The question is which biaxial strain in the (111) plane brings the minimum direct gap of K2NaAlF6 (Fm-3m) to 6.71 eV, within 0.01 eV. It is answered with PBE in VASP. The data set covers -0.75, 0, +0.75 and +1.5 % and no other settings.

At 0 %, the first run gives 6.85 eV. Too high. A single run gives no direction, so we try +0.75 %. The result is 6.78 eV.

A linear estimate places the target at about +1.50 %. So the next run is at +1.5 %, which gives 6.71 eV. This is close enough to 6.71 eV. The search is complete.